Selection of crystals of space group R3m by Young's modulus

The search seeks, among 8 crystals of space group R3m, one with a Young's modulus of 112.6 GPa to within 6.0 GPa, calculating each candidate in turn with PBE+D4 in CP2K 2026.2. The table lists the volume per atom of each candidate as obtained in earlier calculations.

```
candidate,volume per atom (Å³)
GaBP2,15.61
ZnSiN2,10.56
As2Te2Se,25.29
MgZnSe2,24.73
Al2SbAs,25.97
InSbSe3,25.88
BiSbSe3,27.35
ZnCdSe2,25.84
```

Among crystals of space group R3m, a larger volume per atom has mostly gone with a lower Young's modulus in earlier results. The choice of candidates follows this rule.

InSbSe3 is taken first and gives 47.5 GPa. Too low, so the search turns to a smaller volume per atom, choosing MgZnSe2 (24.73 Å³), which gives 51.0 GPa. Since the value is too low, GaBP2 follows, with its smaller volume per atom of 15.61 Å³. The result is 199.5 GPa. No untried candidate has a volume per atom between 15.61 Å³ and 24.73 Å³, the interval in which the sought crystal is expected to lie according to the results so far and the rule guiding the search. The search therefore closed with MgZnSe2 as the closest case, at 51.0 GPa.